This entry looks for the biaxial strain in the (110) plane at which CsAu (CsCl type) has a phonon-limited hole mobility at 300 K normal to the strained plane of 331.0 cm²/(V s), within 4.0 cm²/(V s). The runs use PBEsol in Quantum ESPRESSO. Mobilities combine HSE06 bands (VASP) with GGA electron–phonon couplings (Quantum ESPRESSO). Runs are available only at 0, +0.8, +1.6 and +2.4 %.

Starting at 0 % gives a value of 377.6 cm²/(V s). The first run sat at the edge of the available settings. It came out too high. Settings on only one side are left to try. The run with +0.8 % gives 358.9 cm²/(V s). The last change moved the value the right way. Going further, to +1.6 %, gives 329.2 cm²/(V s). This lies close enough to the target of 331.0 cm²/(V s). The search stops after three runs.